Which of 11 crystals that contain indium has a band gap of 0.858 eV, within 0.030 eV? The band gap is calculated for one candidate at a time with BLYP+D3(BJ) in SIESTA.

Earlier calculations give the following volumes per atom for the candidates.

```
candidate,structure,volume per atom (Å³)
AlInBiAs,Pmm2,30.2
In3SbAs2,Cmc2_1,31.1
In6SbAs4P,Cm,29.6
AlInSbAs,Pmm2,28.7
Al2In2BiSbAs2,Pmm2,29.5
In3As2P,Cmc2_1,28.2
Al2In6SbAsP6,Cm,26.0
In2SeS,R3m,28.1
In2O3,R-3,14.1
AlIn3AsP3,Aem2,25.2
GaInCu2O4,P-6m2,12.8
```

Candidates are selected according to a trend among crystals that contain indium: earlier results show that a larger volume per atom mostly goes with a smaller band gap.

The first candidate, In3As2P, gives a band gap of 0.000 eV.

Too low, so the search turns to a smaller volume per atom, choosing In2O3 (14.1 Å³), which gives 0.839 eV.

It is thus the crystal sought, found after two runs.